The share of N replaced by C at which TiN (rock salt) attains a specified density of states near the Fermi level

This brief records a search for the share of N replaced by C that brings the density of states near the Fermi level of TiN (rock salt) to 0.345 states/eV per atom, to within 0.010 states/eV per atom, using r2SCAN+rVV10 as implemented in the unnamed plane-wave code. The admissible settings are limited to 0, 25, 50, 75 and 100 %.

The first run, at 100 %, gives 0.135 states/eV per atom. An extreme setting was used for the first run, and the resulting value fell short of the target. The remaining settings all lie on one side of it. Of these, 75 % came next and gave 0.210 states/eV per atom.

The straight line through the previous two results meets the target at about 30 %. Taking the nearest available setting, 25 %, the value obtained is 0.349 states/eV per atom. This meets the target within the tolerance. The search concludes after three runs.